Among 11 crystals that contain nitrogen, one is sought whose band gap lies within 0.100 eV of 2.967 eV. Each candidate is calculated in turn with AM05 in VASP 6.6.1. The structures used here come from an earlier relaxation carried out with PBEsol. Known mean atomic mass of the candidates:

```
candidate,mean atomic mass (u)
MgGePN (P3m1),35.5
ZrHfMo2N4 (P2/m),64.7
VWCN (I-4m2),65.2
Ga3InN4 (I4/mmm),47.5
Na3V6N11 (P4bm),26.4
Al2InN3 (P6_3mc),35.1
Al3Ga2InN6 (P3m1),34.9
Mg3SiGe2P3N3 (P31m),31.8
ScGa2In3N6 (Cm),51.1
ScAl3Ga2N6 (Cm),29.1
ScAl2N3 (P3m1),23.5
```

Earlier results for crystals that contain nitrogen show that those with a higher mean atomic mass mostly have a smaller band gap. This guides the choice of candidates.

The calculation of ScGa2In3N6, as first candidate, yields 0.906 eV. Too low. Moving to a lower mean atomic mass, the search takes ScAl2N3, whose mean atomic mass is 23.5 u, and obtains 2.963 eV. This crystal meets the target of 2.967 eV, which concludes the search after two runs.